The search covers 15 crystals that contain scandium. The goal is a transverse speed of sound of 2.2 km/s within 0.1 km/s, calculated for each candidate in turn with SevenNet-l3i5+D3(BJ) in SevenNet. You start from the known mean atomic masses of the candidates, listed below.

```
candidate   structure  mean atomic mass (u)
ScBe2N2Cl       P-6m2                 21.07
ScAlGa2O6          R3                 30.74
YSc2In2N5        C2/m                 47.85
ScZnInO4          R3m                 41.31
Sc2AlInO6       P-6m2                 32.77
Sc8AlGaN10       R-3m                 29.82
Sc3InO6            R3                 34.57
ScAl2GaO6       P-3m1                 26.46
LuScO3           R-3c                 53.58
LaScAl2O6       P-3m1                 33.38
LuScNi2Sb2        R3m                 96.81
ScIn3O6            R3                 48.54
ScAlGa2S6          R3                 40.37
ScInO3            R-3                 41.55
YSc5In2N8         R3m                 40.96
```

Among crystals that contain scandium, those with a higher mean atomic mass mostly have a lower transverse speed of sound in earlier results, and this guides our choice. The search begins with Sc2AlInO6. The calculation yields a transverse speed of sound of 3.8 km/s. The value is too high. Next is LuScO3, whose mean atomic mass of 53.58 u is higher, and the result is 2.4 km/s. That is too high, so the next candidate has a higher mean atomic mass: LuScNi2Sb2, with 96.81 u. It gives 2.2 km/s. That matches the target of 2.2 km/s, and the search ends after three runs.